This section looks for the strain along [010] under uniaxial stress at which the mean nearest-neighbour distance of Si3Sn2C5 (Cm) is 1.9552 Å, within 0.0005 Å. All runs use MACE-MPA-0 in MACE 0.3.16. Calculations can be carried out only at the following settings: -2.4, -1.2, 0, +1.2 and +2.4 %.

Starting at +1.2 %, the result is 1.9534 Å. At this stage the value is too low. Given that stretching a crystal usually moves its atoms apart, +2.4 % is the setting to try next, and it gives 1.9553 Å. The search is complete, since this value is within the tolerance. By interpolation, the setting for exactly 1.9552 Å is about +2.34 %.